**Selecting from crystals that contain sulfur by transverse speed of sound**

Which of 16 crystals that contain sulfur has a transverse speed of sound of 1.373 km/s, within 0.060 km/s? The transverse speed of sound is calculated with PET-OMAD-S in UPET, one candidate at a time. Listed below: the known mean atomic mass of all candidates.

```
candidate	structure	mean atomic mass (u)
YVS4	I4_1/amd	44.7
Na2Ag4S3	C2/m	63.7
Ga4Cu2P2SeS3	C2	53.6
Zn3CdSeS3	P3m1	60.5
SrMoS4	I4_1/a	52.0
GaInS3	P6_3/mmc	56.1
AgBiS2	R-3m	95.2
Ga2CuPSeS	C222_1	57.5
Zn3Cd3TeS5	P3m1	68.4
W2MoS8O	Cmmm	61.3
Hg4TeS3	P-43m	128.3
MgS	NiAs type	28.2
Cd5SeS4	Cm	76.9
Al2HgS4	I-4	54.7
Pb2SeS	Imma	131.4
CuSiAsS	R3m	49.7
```

Earlier results for crystals that contain sulfur show that those with a higher mean atomic mass mostly have a lower transverse speed of sound. This guides the choice.

With Ga4Cu2P2SeS3 as the starting point, the result is 2.795 km/s. Too high. Turning to a higher mean atomic mass, the next candidate is Hg4TeS3 (128.3 u), which gives 1.345 km/s. This crystal is the one sought, matching 1.373 km/s. The search ends after two runs.